It was to be determined at which strain along [100] under uniaxial stress the transverse strain of TaWMo (Fmm2) comes to -0.473 % within 0.100 %. Calculations were performed with LAMMPS 22 Jul 2025 at the EAM level. No runs can be carried out except at -3, -1.5, +1.5 and +3 %.

The starting point was -1.5 %, for which 0.481 % was found. So far the result is too high. It is known that a crystal that is stretched in one direction usually shrinks across it. Accordingly, +3 % is chosen as the next setting, and -0.948 % is obtained. A straight line through the last two runs reaches the target at about +1.5 %. The nearest available setting, +1.5 %, was used next and gave -0.477 %. The tolerance is met, and the search is concluded with three runs in total.

The following table lists every run in the sequence in which it was carried out.

\begin{tabular}{lr}
\hline
strain (\%) & transverse strain (\%) \\
\hline
-1.5 & 0.481 \\
3 & -0.948 \\
1.5 & -0.477 \\
\hline
\end{tabular}